For LaInPt4 (F-43m), the question is which biaxial strain in the (001) plane brings the in-plane stress to -1.7 GPa, within 0.2 GPa. Runs with MACE-MPA-0 in MACE settle it. We are restricted to the settings -1, -0.5, +0.5 and +1 %, since these are the only ones for which calculations can be run.

At -0.5 %, the starting point, the result is -0.8 GPa. It helps here to recall that more stretching needs more tensile stress. The value obtained so far is too high, so the next run uses -1 %, on the side this indicates, and yields -1.7 GPa. The target of -1.7 GPa is thus met within the tolerance, and the search ends.